**Ni3RuSi8 (Cmmm): which biaxial strain in the (001) plane gave the density we were after**

We wanted to find the biaxial strain in the (001) plane at which Ni3RuSi8 (Cmmm) had a density of 5.16 g/cm³, give or take 0.01 g/cm³. For that we ran PBEsol in VASP 6.6.1. Only the settings -1, -0.5, 0, +0.5 and +1 % are admissible for the calculations.

We started at +0.5 % and got 5.13 g/cm³. Since stretching a crystal usually lowers its density, and our value was too low, we went to 0 % next. It came out at 5.16 g/cm³. So we had hit the target within the tolerance and stopped.